The question for this entry: at which biaxial strain in the (11-20) plane does the minimum direct gap of Hf2Si3C5 (P3m1) reach 1.150 eV, within 0.010 eV? We answer it with WC calculations in PySCF 2.15.1. Keep in mind that the geometries were taken from a PBEsol relaxation done beforehand. The setup allows runs at 0, +1, +2 and +3 % and at nothing in between.

Our first setting is 0 %. It gives 1.285 eV. With the first run at an end of the range and its value too high, there is just one side left to search. Next in line is +2 %, giving 1.152 eV. This is close enough to the target of 1.150 eV, and the search stops after two runs.